**Lattice parameter c of CdGeBr2O2 (Pmm2) as a function of pressure**

Calculations with LDA in SIESTA are used to find the pressure at which the lattice parameter c of CdGeBr2O2 (Pmm2) comes to 8.39 Å, allowing a deviation of 0.02 Å. Calculations can be performed only at the following settings: 0, 1.5, 3 and 6 GPa.

The first run, at 0 GPa, gives 8.66 Å. The next run uses 3 GPa and gives 8.40 Å. This setting was chosen because the value so far was too high, and pressure usually shortens the lattice parameters. This value lies within the tolerance, so no further runs are needed.